# Finding the strain along [110] under uniaxial stress that gives TiTaNbC3 (I4mm) a chosen uniaxial stress

Using PBE in VASP, we search for the strain along [110] under uniaxial stress at which the uniaxial stress of TiTaNbC3 (I4mm) comes to -3.477 GPa, allowing a deviation of 0.600 GPa. The setting must come from the list -1, -0.5, +0.5 and +1 %, as these are the only values at which a run is possible.

We start the search at +0.5 %, which gives 2.986 GPa.

So far the value is too high. Given that more stretching needs more tensile stress, the search turns to -1 %, where the calculation yields -6.418 GPa.

Drawing a straight line through the last two results, we expect the target at about -0.53 %. The nearest setting we can use is -0.5 %, which yields -3.146 GPa.

This lies within the tolerance, and the search ends after three runs.

All runs from the preceding discussion appear in the table below in the order of their execution.

```
strain (%)  uniaxial stress (GPa)
0.5                         2.986
-1                         -6.418
-0.5                       -3.146
```